Goal: a volume per atom of 13.969 Å³ for SrTi2PbO6 (Pmm2), within 0.003 Å³, by adjusting the strain along [010] under uniaxial stress. All runs use SevenNet-l3i5 in SevenNet 0.13.0. Only the following settings can be used for a run: 0, +1.2, +2.4 and +3.6 %.

The run at 0 % comes first and gives 13.978 Å³. Because the first run, at the end of the range, gave a value that was too high, I could only move in one direction. I chose +2.4 % and obtained 13.947 Å³. A straight line through the last two runs reaches the target at about +0.7 %. The nearest available setting is +1.2 %, which gives 13.971 Å³. The value is within the tolerance, which completes the search in three runs.

The table below lists every run described above, in the order I made them.

| strain (%) | volume per atom (Å³) |
|---|---|
| 0 | 13.978 |
| 2.4 | 13.947 |
| 1.2 | 13.971 |